Dependence of the lattice parameter a of SiPbAsP (R3m) on the pressure and choice of a working point

The question here is which pressure gives SiPbAsP (R3m) a lattice parameter a of 3.368 Å, to within 0.006 Å. Calculations with rev-vdW-DF2, run in VASP, are used to answer it. Within this protocol, a run can be made at each of 0, 2, 4 and 8 GPa, and at no setting outside this list.

At 0 GPa, the starting point, the calculation gives 3.435 Å. So far the result is too high. It is known that pressure usually shortens the lattice parameters. The search therefore continues with 4 GPa, and the calculation returns 3.366 Å. The result lies close enough to the target of 3.368 Å, and the search stops after two runs. For reference, interpolating between the runs gives about 3.88 GPa as the setting for exactly 3.368 Å.